Question: at which share of Si replaced by Sn does the volume per atom of Si (diamond) come to 32.95 Å³, within 0.80 Å³? I answer it with WC calculations in SIESTA. Only 0, 37.5, 50, 75 and 100 % can be computed, so I stay with those.

First run, at 100 %: 35.43 Å³. I started at one end of the available settings and the value was too high. Every remaining setting lies on one side. With 75 % the value is 31.19 Å³. There is no setting to report. The target sits between the results for the adjacent settings 75 % and 100 %, and neither is close enough. Of the two, 75 % is closer (31.19 Å³). On a straight line between them, 32.95 Å³ corresponds to about 85 %.